Which of 13 crystals that contain nickel has a Debye temperature of 459 K, within 9 K? The Debye temperature is calculated for one candidate at a time with MACE-MPA-0 in MACE. The volume per atom of each candidate, known from earlier calculations, is listed below.

| candidate | structure | volume per atom (Å³) |
|---|---|---|
| In2NiCuAg4 | Pmm2 | 17.2 |
| TiCo2Ni | P4/mmm | 11.8 |
| MgNiO2 | Fd-3m | 9.7 |
| Mn2NiAg | P4/mmm | 14.6 |
| FeCo2Ni2 | C2/m | 11.1 |
| NiPtMo2 | P2/m | 14.5 |
| CoNiRu2 | R-3m | 12.6 |
| ZrNi3 | Cu3Au type | 13.3 |
| Al3CoNi | Imm2 | 13.2 |
| Fe3Ni3Sn2 | P-6m2 | 13.6 |
| Co2NiCu | Cmmm | 11.2 |
| Ni7Si4 | P-6m2 | 11.6 |
| Al8CoNi4Cu | P2/m | 13.3 |

In earlier results for crystals that contain nickel, those with a larger volume per atom mostly showed a lower Debye temperature. Candidates are chosen with this in mind.

1. Starting with NiPtMo2, the result is 319 K.
2. To raise the result, TiCo2Ni, with a smaller volume per atom of 11.8 Å³, is calculated next: 555 K.
3. A straight line through the last two results puts the target at a volume per atom of about 12.9 Å³. Of those left, Al3CoNi comes nearest (13.2 Å³) and gives 464 K.

This crystal is therefore the one sought, and the search ends.